Calculations with PBEsol in VASP are used, one candidate at a time, to find which of 10 films that contain indium has an ionisation energy of 5.26 eV to within 0.04 eV.

From earlier calculations, the band gap is available for every candidate. These values appear in the table that follows.

| candidate | crystal structure | film | band gap (eV) |
|---|---|---|---|
| InCuTe2(110) | I-42d | 6.6 Å | 0.3 |
| Al5In2N7(110) | – | 11 Å, In at the surface | 0.4 |
| Al3In2As4P(010) | Imm2 | 4.1 Å | 1.6 |
| AlIn4As3P2(100) | C2 | 18.7 Å | 0.9 |
| GaInS3(10-10) | R32 | 3.7 Å | 1.9 |
| InB2P3(100) | Imm2 | 3.4 Å | 1.5 |
| In2Ag3BiO6(010) | C2/m | 15.3 Å | 1.5 |
| In2IBr(010) | Amm2 | 9.3 Å | 1.3 |
| Al3GaIn2As3P3(010) | Cm | 6.1 Å | 0.4 |
| Al2In3P5(11-20) | R3m | 6.1 Å | 0.5 |

Earlier results for films that contain indium show that those with a larger band gap mostly have a higher ionisation energy. This guides the choice among the candidates.

1. Starting with InCuTe2(110), the calculation gives 4.84 eV.
2. To bring the value up, the next candidate is AlIn4As3P2(100), whose band gap is larger at 0.9 eV. The result is 4.45 eV.
3. Contrary to expectation, the value for AlIn4As3P2(100) moves away from the target. Clearly band gap is not the only factor, and the search continues. Since the value is too low, a crystal with a larger band gap is chosen next. This is Al3In2As4P(010), with 1.6 eV, and it gives 5.29 eV.

This crystal is therefore the one that was sought.